Among 10 crystals of space group P6_3/mmc, we seek one with a density of 1.5 g/cm³ within 0.3 g/cm³. The density is calculated for one candidate at a time with PET-OMAD-S in UPET.

The candidates and their known mean atomic mass are listed as follows.

| candidate | mean atomic mass (u) |
|---|---|
| Mo2AlN | 58.2 |
| Pd2Ge | 95.2 |
| MgAg2 | 80.0 |
| BaTaS3 | 82.9 |
| LiAuSn | 107.5 |
| Li3P | 12.9 |
| Ti2Sn | 71.5 |
| Ag3Pt | 129.7 |
| In | 114.8 |
| NaLiO2 | 15.5 |

Among crystals of space group P6_3/mmc, previous calculations indicate that a higher mean atomic mass generally accompanies a higher density, and the selection is made accordingly. We begin with NaLiO2, for which the density comes out as 2.5 g/cm³. This result is too high, so a crystal with a lower mean atomic mass is chosen next: Li3P, with a mean atomic mass of 12.9 u. It gives 1.5 g/cm³. With this result, the desired crystal has been found after two runs in total.